For BaIBr (half-Heusler), the goal is a mean nearest-neighbour distance of 3.345 Å within 0.010 Å, and PBEsol calculations in ABINIT 10.8.3 are used to find the pressure that achieves it. Only the settings 0, 2, 4 and 8 GPa were available for the calculations, and any answer must be drawn from them.

The first run, at 0 GPa, gives 3.430 Å.

The value so far was too high. Because pressure usually brings the atoms closer together, the next run used 2 GPa, which gave 3.351 Å. The result falls within the tolerance, which ends the search after two runs.